### Finding the biaxial strain in the (010) plane at which TaNbW2Se8 (Pmm2) reaches a target density

The question: at which biaxial strain in the (010) plane does the density of TaNbW2Se8 (Pmm2) reach 8.388 g/cm³, within 0.020 g/cm³? We answer it with rev-vdW-DF2 calculations in VASP. Runs are possible only at -1.6, -0.8, 0, +0.8 and +1.6 %.

At 0 %, the first run gives 8.274 g/cm³. So far the value is too low. Physics helps here: stretching a crystal usually lowers its density. The next run therefore uses -1.6 % and gives 8.488 g/cm³. From the last two runs, a linear estimate gives about -0.85 %. The closest setting we can use is -0.8 %. This gives 8.379 g/cm³. That is close enough to 8.388 g/cm³. We stop here.